For 13 crystals of two elements, the maximum lasting d-shell moment is computed candidate by candidate with PBEsol+DMFT in w2dynamics 1.1.5 on the bands of Quantum ESPRESSO 7.5 until one reaches 0.13 μB within 0.02 μB. Geometries were taken from a preceding r2SCAN relaxation. DMFT describes the paramagnet at 600 K.

The maximum instantaneous d-shell moment of the candidates, known from previous calculations, is listed below.

| candidate | structure | max. instantaneous moment of a d shell (μB) |
|---|---|---|
| MnIr | P4/mmm | 3.344 |
| Ti2Si | P-62m | 1.647 |
| ScTi5 | P-62m | 1.687 |
| GaRu | CsCl type | 1.468 |
| Au3Pd | I4/mmm | 0.622 |
| Ti3W5 | Im-3m | 1.596 |
| VPt2 | Immm | 1.910 |
| Co3Si | P6_3/mmc | 1.434 |
| RhW | P4/mmm | 1.266 |
| Pd4W | I4/m | 0.770 |
| CrB | I4_1/amd | 1.868 |
| Cu8Ru | I4/mmm | 1.493 |
| Au3Rh | Cu3Au type | 1.199 |

For crystals of two elements, a larger maximum lasting d-shell moment is mostly found together with a larger maximum instantaneous d-shell moment, according to earlier results. Candidates are chosen accordingly.

The search starts with VPt2: 0.30 μB. The next candidate, CrB, has a smaller maximum instantaneous d-shell moment of 1.868 μB, chosen because the last result was too high. Its result is 0.17 μB. Since the result is too high, the next candidate has a smaller maximum instantaneous d-shell moment. ScTi5, with 1.687 μB, gives 0.17 μB. This is above the target, so the next candidate has a smaller maximum instantaneous d-shell moment: Ti2Si, with a maximum instantaneous d-shell moment of 1.647 μB. It gives 0.14 μB. With this result, the crystal matching the target of 0.13 μB is found.